Goal: a maximum zone-centre phonon frequency without LO shift of 401 cm⁻¹ ± 20 cm⁻¹ among 9 crystals that contain arsenic. Candidates are calculated one by one (SevenNet-l3i5, SevenNet). The table gives the known mean atomic mass for every candidate.

```
candidate       structure  mean atomic mass (u)
Al3GaIn2Sb3As3         Cm                    81
Al3SbAs2               Cm                    59
Na3AsTe4          P-42_1c                    82
TaMoAsC              P3m1                    91
Au5As                 R32                   177
GeAsO3              Fm-3m                    39
In4Sb3As            P-4m2                   112
Ga5InAs6             P31m                    76
In3AuAs3P            Amm2                   100
```

The choice is guided by earlier results for crystals that contain arsenic: a higher mean atomic mass mostly means a lower maximum zone-centre phonon frequency without LO shift.

For Ga5InAs6, tried first, the maximum zone-centre phonon frequency without LO shift comes out at 228 cm⁻¹. Too low, hence GeAsO3, with mean atomic mass 39 u, which is lower. It gives 672 cm⁻¹. A linear estimate places the target near a mean atomic mass of 62 u. Of the remaining candidates, Al3SbAs2 (59 u) is closest and yields 339 cm⁻¹. The search closes without a find. Between 39 u and 59 u, where the results and the guiding rule put the mean atomic mass of the wanted crystal, there is no untried candidate. Of all results, the one for Al3SbAs2 came closest, at 339 cm⁻¹.